Objective: one of 12 crystals of space group Pmmm with a Debye temperature of 392.76 K, to within 20.00 K. Method: PET-OMat-S in UPET, one candidate per run. For each candidate, the mean nearest-neighbour distance is available from earlier calculations and is given in the table below.

```
candidate      mean nearest-neighbour distance (Å)
MnCoNiPt                                     2.591
Hf2TiNbN4                                    2.201
TaCoRhRu                                     2.683
LiLaPbP2                                     2.726
Sc2AlGaN4                                    2.166
Fe2Ni2Pt3Ir                                  2.642
Co3Ni2IrRu2                                  2.542
MnFeCo2Ni2Pt2                                2.566
MnAlNiAu                                     2.684
NiRu3                                        2.583
VCr3C4                                       2.038
Fe7Ni                                        2.457
```

For crystals of space group Pmmm, a lower Debye temperature is mostly found together with a larger mean nearest-neighbour distance, according to earlier results. Candidates are chosen accordingly.

The search starts with MnAlNiAu: 306.14 K. The result is too low. Next is a crystal with a smaller mean nearest-neighbour distance: MnCoNiPt, with 2.591 Å. It gives 397.53 K. The crystal therefore matches the target of 392.76 K within tolerance, after two runs.